To find a crystal with a volume per atom of 10.229 Å³ within 1.000 Å³ among 14 crystals that contain bismuth, candidates are calculated one after another with r2SCAN in VASP.

The search can draw on the mean atomic mass, which is known for every candidate:

```
candidate,structure,mean atomic mass (u)
InPbBiTe4,I-4m2,148.8
TaPb2BiO6,Pmna,90.0
Ba2YBiO6,Fm-3m,66.9
BiSbTe3,C2/m,142.7
HfZnBi,Pmmn,151.0
LuAl2BiO6,Fm-3m,53.4
ScAl2BiO6,R3,40.4
ScAl2BiO6,P-3m1,40.4
Al3BiAs2,Imm2,73.3
Cs2AgBiI6,P4/mmm,134.4
Na5Sr2Bi3,I4/mmm,91.7
InBiTe2,R-3m,144.8
Cs3BiBr6,Fm-3m,108.7
NaHf2BiO6,R3,68.5
```

Earlier results for crystals that contain bismuth show that those with a higher mean atomic mass mostly have a larger volume per atom, and this guides the choice of candidates. Calculation starts with InPbBiTe4, whose volume per atom comes out at 35.537 Å³. The value is too high, which points to a lower mean atomic mass. The next candidate, Ba2YBiO6 at 66.9 u, gives 15.957 Å³. The next candidate, LuAl2BiO6, has a lower mean atomic mass of 53.4 u, chosen because the last result was too high. Its result is 10.140 Å³. This crystal is the one sought, which ends the search after three runs.